## Which biaxial strain in the (001) plane gives KNbSO2 (P4mm) the wanted mean nearest-neighbour distance

I looked for the biaxial strain in the (001) plane at which the mean nearest-neighbour distance of KNbSO2 (P4mm) comes to 2.242 Å, within 0.002 Å, using PBE in VASP 6.6.1. The setup allows runs at 0, +1.5, +3 and +4.5 % and at no other settings.

I started at +3 %, which gives 2.230 Å. The value so far is too low. Since stretching a crystal usually moves its atoms apart, the next run was +4.5 %, which gave 2.242 Å. This lies within the tolerance of the target, which ends the search.